Screening crystals that contain tin for a target elastic constant C11

Using PET-MAD-S 1.6 in UPET 0.3.1, we calculate the elastic constant C11 of one candidate after another from 12 crystals that contain tin until one comes within 6.0 GPa of 101.4 GPa. The following table shows the formation energy of the candidates, as found in earlier calculations.

```
candidate    structure  formation energy (eV/atom)
ZnSnSb2          I-42d                     -0.1157
Si4Ge2SnC3         R3m                      0.3116
KSnP            P6_3mc                     -0.4723
Ca4SnBi           P4mm                     -0.7814
HfSnH4            R-3m                      0.0611
Sn4SeS7            R3m                     -0.5067
Si3Ge2Sn          P3m1                      0.0843
ZnSnN2             R3m                     -0.0179
ZnSnAs2           P3m1                     -0.2150
LaSn3       Cu3Au type                     -0.5925
InAgAuSn          P3m1                     -0.0857
Si6SnPb            R3m                      0.2189
```

Since earlier results for crystals that contain tin show the elastic constant C11 mostly to be higher when the formation energy is higher, the candidates are chosen with this in mind. Starting with ZnSnN2, we obtain an elastic constant C11 of 263.9 GPa. As the result lies above the target, the next choice is Ca4SnBi, with a lower formation energy of -0.7814 eV/atom. It gives 53.4 GPa. From the last two results, a straight line suggests a formation energy of about -0.6073 eV/atom. The remaining candidate closest to this is LaSn3 (-0.5925 eV/atom), giving 68.6 GPa. The last two results, taken on a straight line, point to a formation energy of about -0.1849 eV/atom. We therefore take ZnSnAs2, whose formation energy of -0.2150 eV/atom is nearest, and obtain 105.6 GPa. The result fits the target, so this is the crystal in question. In all, four runs were made.